We seek the biaxial strain in the (111) plane for which the calculated mean nearest-neighbour distance of WO3 (ReO3 type) equals 1.921 Å within 0.001 Å. All runs use PBE in VASP 6.6.1. Calculations are available only at the following settings: -1.6, -0.8, 0, +0.8 and +1.6 %.

We begin at 0 %, which yields 1.917 Å. So far the value is too low. It is known that stretching a crystal usually moves its atoms apart. The search therefore moves to +1.6 %, with the result 1.926 Å. A straight line through the last two runs reaches the target at about +0.71 %. The nearest available setting is +0.8 %, which gives 1.921 Å. The target is reached within the tolerance after three runs, and the search ends here.